Among 10 crystals that contain tin, one with a minimum direct gap of 0.78 eV, within 0.05 eV, was to be found. Candidates were calculated one at a time with LDA in GPAW. The crystal structures had been relaxed with rev-vdW-DF2 before these calculations were made.

Known values of the mean atomic mass for all candidates are listed below.

```
candidate   structure  mean atomic mass (u)
WSiSnO6            R3                  47.4
Ge3SnS4            Pm                  58.1
MgSnS2          P-6m2                  51.8
GeSnO2           Aem2                  55.8
Sn2SbS2I3      Cmc2_1                 100.5
GeSnSb4Te8       P2/m                 121.4
Ge7SnSe6S2         Pm                  72.8
SnO              Cmce                  67.4
BaSn3O4            Cm                  69.7
PbSnS2         Pmn2_1                  97.5
```

Among crystals that contain tin, earlier results indicate that the minimum direct gap is mostly smaller where the mean atomic mass is higher. This served as a guide in the search.

The search was started with Ge3SnS4, which gave 1.10 eV. To bring the result down, BaSn3O4 was taken next, as its mean atomic mass of 69.7 u is higher. It gave 0.86 eV. The last two results, joined by a straight line, reach the target at a mean atomic mass of about 73.6 u. The candidate nearest to this, Ge7SnSe6S2 (72.8 u), gave 0.80 eV. The target of 0.78 eV is met within the tolerance, so this crystal is the one that was sought.